We search 9 films that contain potassium for one with an ionisation energy of 6.249 eV (to within 0.100 eV), calculating candidates one by one with PBEsol in VASP.

From earlier calculations, the candidates have the following values of band gap.

| candidate | crystal structure | film | band gap (eV) |
|---|---|---|---|
| KMgBi(100) | P4/nmm | 4.9 Å | 0.7 |
| K2PtH4(100) | I4/mmm | 14.2 Å | 2.4 |
| K2ZnCdBi2(11-20) | P-6m2 | 9.6 Å | 0.6 |
| KAgO2(010) | P2_1/c | 7.4 Å | 0.3 |
| KCdSb(100) | P4/nmm | 19.2 Å | 0.3 |
| KClO3(010) | – | 11 Å, O at the surface | 5.1 |
| KC(100) | Immm | 7.0 Å | 2.9 |
| K2MgCl4(100) | I4/mmm | 7.4 Å | 4.2 |
| K2HBrO(100) | P2_1/m | 19.0 Å | 3.4 |

In earlier results for films that contain potassium, candidates with a larger band gap were mostly those with a higher ionisation energy. This informs which one we try next.

1. KAgO2(010) comes first, and its ionisation energy is 4.071 eV.
2. The value is too low, and K2HBrO(100), having a larger band gap of 3.4 eV, is therefore examined. It gives 4.474 eV.
3. The result is below the target. Next is KClO3(010), with a larger band gap of 5.1 eV, giving 6.787 eV.
4. Drawing a straight line through the latest two results gives a band gap of about 4.7 eV. We calculate K2MgCl4(100) (4.2 eV) and obtain 6.040 eV.

No crystal matching the target of 6.249 eV was found. Following the search rule, the results point to a band gap between 4.2 eV and 5.1 eV, yet no untried candidate lies in that interval. The closest result was for K2MgCl4(100), at 6.040 eV.